I tried to determine the biaxial strain in the (001) plane at which NbC (rock salt) reaches a Fermi velocity of 7.84 ×10⁵ m/s, allowing a deviation of 0.02 ×10⁵ m/s. All runs were done with PBEsol in the unnamed plane-wave code. My calculations are limited to the settings 0, +1, +2 and +3 %.

I began with a run at +2 %, which gave 7.96 ×10⁵ m/s.

With the value too high and only one point so far, I needed a second run to see the trend. At +1 % I got 8.10 ×10⁵ m/s.

A straight line through the last two runs reaches the target at about +2.9 %. The nearest setting I could use was +3 %, and it gave 7.83 ×10⁵ m/s.

The result is within the tolerance, which ended the search after three runs.